### Search over the biaxial strain in the (0001) plane for a target strain normal to the plane in ZnCd2HgS4 (P3m1)

For ZnCd2HgS4 (P3m1), the biaxial strain in the (0001) plane required for a strain normal to the plane of 0.663 % within 0.100 % is located by successive PBE+D3(BJ) runs in CP2K. Calculations are available only at the following settings: -1.6, -0.8, +0.8 and +1.6 %.

Starting at +1.6 %, the calculation returns -1.435 %.

The result so far is too low. Given that a crystal that is stretched in a plane usually gets thinner across it, -0.8 % is chosen next and yields 0.665 %. The setting -0.8 % yields 0.665 %, which satisfies the target of 0.663 %. Two runs were needed.